Our aim is a mean nearest-neighbour distance of 2.355 Å for FeGe (P2_13), within 0.001 Å. The setting to vary is the biaxial strain in the (001) plane, and each run is a PBEsol calculation in the unnamed plane-wave code. Runs can be done at 0, +1.5, +3 and +4.5 %, but not at any setting in between or beyond.

At 0 %, the first result is 2.342 Å.

The current result is too low. Given that stretching a crystal usually moves its atoms apart, the setting +1.5 % is the sensible next step, and it yields 2.350 Å.

Drawing a straight line through the last two points puts the target near +2.4 %, so we run at +3 %, the closest setting available, and get 2.355 Å.

That falls close enough to 2.355 Å, and the search is done.